**Search among crystals of space group Cc by band gap**

Which of 9 crystals of space group Cc has a band gap of 3.290 eV, within 0.100 eV, is determined by calculating the band gap for one candidate at a time with r2SCAN in the unnamed code.

The mean atomic mass is already known for each candidate and is listed below.

```
candidate   mean atomic mass (u)
ZnSnSbP                       84
Si3Sn3N8                      39
Ni3PdGe4                      72
NiPd3Ge4                      84
Si3Ge2SnN8                    33
Si3GeSn2N8                    36
Si3Ge3N8                      30
HfSi3Ge2N8                    37
ZrSi3Ge2N8                    31
```

A trend is known from earlier results for crystals of space group Cc: a higher mean atomic mass mostly goes with a smaller band gap. It is applied here to guide the choice.

For Si3Ge3N8, the first candidate, a band gap of 3.881 eV is obtained.

As the last value lies above the target, Si3Sn3N8, with a higher mean atomic mass of 39 u, follows. It yields 1.890 eV.

The last two results, joined by a straight line, point to a mean atomic mass of about 33 u. The candidate Si3Ge2SnN8, with 33 u, lies closest and gives 3.299 eV.

The crystal sought is thereby found, and no further candidates are examined.